At which biaxial strain in the (010) plane does Na2SiO3 (Cmc2_1) attain a mean nearest-neighbour distance of 1.8504 Å within 0.0006 Å? I address this question with PBEsol+D3 in SIESTA 5.4.2. Only the settings -2.4, -1.2, 0, +1.2 and +2.4 % could be computed, so the answer has to be chosen from among them.

A first calculation at 0 % results in 1.8449 Å. At this point my result was too low. It is known that stretching a crystal usually moves its atoms apart, so the next setting I chose was +1.2 %, and it yielded 1.8490 Å. The last step helped but did not go far enough. A run further on, at +2.4 %, yields 1.8505 Å. The result agrees with 1.8504 Å within the tolerance, which concluded the search. In total I made three runs.